### Adjusting biaxial strain in the (111) plane to reach a chosen volume per atom in SrTiO3 (cubic perovskite)

Goal for SrTiO3 (cubic perovskite): find the biaxial strain in the (111) plane that gives a volume per atom of 12.065 Å³, to within 0.030 Å³. Runs are done in Quantum ESPRESSO at the PBE level. Calculations are limited to -1, 0, +1 and +2 %.

First run at 0 %: 12.217 Å³. So far the value is too high. Known from physics: stretching a crystal usually gives it more volume. Next run uses -1 % and gives 12.049 Å³. Close enough to 12.065 Å³. Stopped after two runs. By interpolation, the 12.065 Å³ mark falls near -0.90 %.